The question for this entry: at which thickness of a film with (110) faces does the mean nearest-neighbour distance of AlCo (CsCl type) reach 2.4037 Å, within 0.0005 Å? We answer it with EAM calculations in LAMMPS 22 Jul 2025. The setup allows runs at 6, 8.1, 10.1 and 12.1 Å and at nothing in between.

Our first setting is 6 Å. It gives 2.3929 Å. With the first run at an end of the range and its value too low, there is just one side left to search. Next in line is 8.1 Å, giving 2.4015 Å. The value moved toward the target but did not reach it, so we push on to 10.1 Å. The result is 2.4021 Å. Going further in the same direction, we run at 12.1 Å and obtain 2.4038 Å. The run at 12.1 Å gives 2.4038 Å, within tolerance. We needed four runs to get there.